Finding a target band gap among crystals of space group Cm

Sought is a crystal among 16 crystals of space group Cm whose band gap is 4.148 eV (within 0.200 eV). Candidates are calculated one after the other with PBE+D3(BJ), using CP2K. The volume per atom of each candidate, known from earlier calculations, is listed in the table below.

<table>
<tr><th>candidate</th><th>volume per atom (Å³)</th></tr>
<tr><td>Zn2TeSe</td><td>25.69</td></tr>
<tr><td>Si2Sn</td><td>24.57</td></tr>
<tr><td>MgZn2CdS4</td><td>21.76</td></tr>
<tr><td>SrCaSnPbO6</td><td>14.05</td></tr>
<tr><td>ZnSiO3</td><td>10.14</td></tr>
<tr><td>Al4Sb2AsP</td><td>25.24</td></tr>
<tr><td>Al3In5As4P4</td><td>24.91</td></tr>
<tr><td>Li3PSe3S</td><td>20.99</td></tr>
<tr><td>Al3BN4</td><td>9.26</td></tr>
<tr><td>Ge2Sn</td><td>27.21</td></tr>
<tr><td>AlAuBr2Cl2</td><td>25.78</td></tr>
<tr><td>Li2In3Ag3</td><td>18.26</td></tr>
<tr><td>Al3Ga2InN6</td><td>11.67</td></tr>
<tr><td>AlB3N4</td><td>7.00</td></tr>
<tr><td>AlGaIn2O6</td><td>11.60</td></tr>
<tr><td>AlAgBr2Cl2</td><td>24.34</td></tr>
</table>

Among crystals of space group Cm, a larger volume per atom has mostly been found together with a smaller band gap in earlier results. The choice of the next candidate was guided by this. AlGaIn2O6 is calculated first, and its band gap comes out as 1.579 eV. The value lies below the target, and a candidate with a smaller volume per atom is taken: AlB3N4 (7.00 Å³), which gives 4.698 eV. The linear estimate from the last two results is a volume per atom of about 7.81 Å³. The remaining candidate nearest to that is Al3BN4, at 9.26 Å³, and it gave 4.037 eV. The search is complete at this point. The crystal sought is this one, found after three runs.